**Tuning the mean nearest-neighbour distance of HfTi2WSi4 (Pm) through the biaxial strain in the (010) plane**

Which biaxial strain in the (010) plane brings the mean nearest-neighbour distance of HfTi2WSi4 (Pm) to 2.4966 Å, give or take 0.0007 Å? The answer comes from r2SCAN calculations in VASP. Results are available for 0, +1, +2 and +3 %, and nowhere in between.

First, at 0 %: 2.4855 Å.
The value so far is too low. Since stretching a crystal usually moves its atoms apart, the next run uses +1 %, which gives 2.4908 Å.
By a linear estimate from the last two runs, the target lies at about +2.1 %. Running at +2 %, the nearest available setting, gives 2.4951 Å.
Still short of the target, though in the right direction. Going on to +3 % gives 2.4984 Å.
Although the target of 2.4966 Å lies between the results for +2 % and +3 %, no available setting reaches it within the tolerance. These two settings are neighbours. The closest result belongs to +2 %, at 2.4951 Å, and interpolating linearly gives about +2.5 % for the target.